Calculations with PBEsol in the unnamed code are used to determine the share of Th replaced by Gd at which ThFe3 (R-3m) has a mean nearest-neighbour distance of 2.544 Å, within 0.003 Å. Calculations are available only at 0, 33.3, 66.7 and 100 %, so the question can be answered only for these settings.

A first calculation is made at 0 % and gives 2.582 Å. Because the opening run at the extreme end of the range already produced a value above the target, the search could move in one direction only. At 66.7 % the result was 2.545 Å. The result is close enough to the target value of 2.544 Å, so the search ends after two runs.